We sought the number of layers at which the band gap of NiBr2 (R-3m) reaches 0.628 eV, within 0.007 eV, using PBE+D3(BJ) calculations in VASP 6.6.1. Runs can be performed at 1, 2, 3 and 4 layers, and at no other setting.

We started at 3 layers and obtained 0.646 eV. The result exceeded the target. A second run at 1 layer was needed to see which way to move, and it gave 0.767 eV. Since the last step led away from the target, the next run was placed at 4 layers in the opposite direction. It yielded 0.627 eV. This meets the tolerance. In total, the search required three runs.